Goal: a uniaxial stress of 0.25 GPa (tolerance 0.03 GPa) for CsSrCl3 (Cm), by adjusting the strain along [100] under uniaxial stress. Method: PBEsol in GPAW 26.7.0. My runs are restricted to a fixed set of settings, namely -1.5, -0.75, +0.75 and +1.5 %.

At -1.5 %, the first result was -0.25 GPa. So far the result is too low. It is known that more stretching needs more tensile stress. On that basis I continued with +0.75 %, which gave 0.13 GPa. From a straight line through the last two runs I expected the target near +1.46 %. The run at +1.5 %, the nearest setting, gave 0.25 GPa. The result lies within the tolerance of the target, so no further runs are needed.